For Hf2TiWO8 (C2/m), the question is what biaxial strain in the (010) plane gives a volume per atom of 12.30 Å³, within 0.02 Å³. Runs at different settings were calculated in GPAW 26.7.0 with PBE. Calculations can only be carried out at the following settings: -0.8, 0, +0.8 and +1.6 %.

The first run, at 0 %, gives 12.07 Å³. Because stretching a crystal usually gives it more volume, and the value at this point is too low, it makes sense to move to +1.6 %. This run gave 12.31 Å³. This result is close enough to the target of 12.30 Å³, and the search stops after two runs. Interpolation between the runs gives about +1.533 % as the setting for exactly 12.30 Å³.